### Looking through crystals of space group I4mm for the right formation energy

My goal was to find, among 11 crystals of space group I4mm, one whose formation energy comes to -1.97 eV/atom within 0.09 eV/atom. I ran PBE+D3(BJ) calculations in VASP for one candidate at a time.

I already had the mean nearest-neighbour distance of every candidate from previous calculations, listed below.

```
candidate,mean nearest-neighbour distance (Å)
Mg2SnPbO4,2.08
CdPtSb3,2.87
ZnSn7O8,2.19
In2CuBi2,3.05
MgSnO2,2.06
MgSnS2,2.51
Ca3AsPO7,1.98
Bi4BrCl3O4,2.59
In2AgBi2,3.17
In2AuBi2,3.16
LaY3I4O4,2.62
```

For crystals of space group I4mm, previous results suggest that a larger mean nearest-neighbour distance tends to mean a higher formation energy, and I picked candidates accordingly.

1. First up was CdPtSb3, at 0.04 eV/atom.
2. That was too high. I tried Ca3AsPO7 next, with a mean nearest-neighbour distance of 1.98 Å, which is smaller, and found -2.22 eV/atom.
3. Following a straight line through the last two results, the target lies at a mean nearest-neighbour distance of about 2.08 Å. The nearest crystal left is Mg2SnPbO4 (2.08 Å), and its result was -1.75 eV/atom.
4. From a linear estimate based on the last two results, the target should be near a mean nearest-neighbour distance of 2.03 Å. The closest remaining candidate is MgSnO2, at 2.06 Å, which gave -1.91 eV/atom.

That makes this the crystal I was after, matching -1.97 eV/atom closely enough.